## Finding a crystal with a chosen Debye temperature among crystals that contain calcium

The Debye temperature should be 329.6 K, within 10.0 K. Candidates: 14 crystals that contain calcium, calculated in turn with LDA in CP2K 2026.2. The mean atomic mass is already known for every candidate:

```
candidate      structure  mean atomic mass (u)
Rb2Ca2SbAs          P4mm                 74.63
CaCd           CsCl type                 76.24
Ca4As2O           I4/mmm                 46.59
CaMgSi      half-Heusler                 30.82
CaGe2               R-3m                 61.78
Ca6PbBiN2          Fm-3m                 68.47
Ca2Sn       antifluorite                 66.29
CaHgO2              R-3m                 68.17
Ca2Ge       antifluorite                 50.93
CaIn2O4           spinel                 47.67
CaPb3         Cu3Au type                165.42
Ca3PCl3            Pm-3m                 36.79
CaScSiH            P-6m2                 28.53
Ca2TeSe           P4/mmm                 71.68
```

In earlier results for crystals that contain calcium, mean atomic mass and Debye temperature mostly move in opposite directions: a higher mean atomic mass goes with a lower Debye temperature. The next candidate is chosen on that basis. First candidate: Ca4As2O, Debye temperature 430.2 K. Too high. CaCd, whose mean atomic mass is 76.24 u, is higher in mean atomic mass and gives 231.8 K. A straight line through the last two results puts the target at a mean atomic mass of about 61.62 u. Nearest remaining: CaGe2 (61.78 u), which gives 335.6 K. This crystal is the one that was looked for, and the search ends.